Choosing the biaxial strain in its plane at which HfTiAs2Br2 (single layer) attains a required band gap

We want the biaxial strain in its plane at which HfTiAs2Br2 (single layer) has a band gap of 2.20 eV, within 0.01 eV. To find it, runs are made with HSE06 in VASP 6.6.1. The geometries were not relaxed with the method used here but beforehand with PBE. Only the settings 0, +1, +2 and +4 % are available for calculation.

The first run, at +4 %, gives 2.27 eV. With the first setting already at the limit of the range and its result too high, every remaining candidate lies on one side. Next in line is +1 %, with a result of 2.13 eV.

Drawing a straight line through the last two results, we expect the target at about +2.5 %. The nearest setting we can use is +2 %. It gives 2.20 eV. The result falls within the tolerance, so no further runs are needed. In all, three runs were made.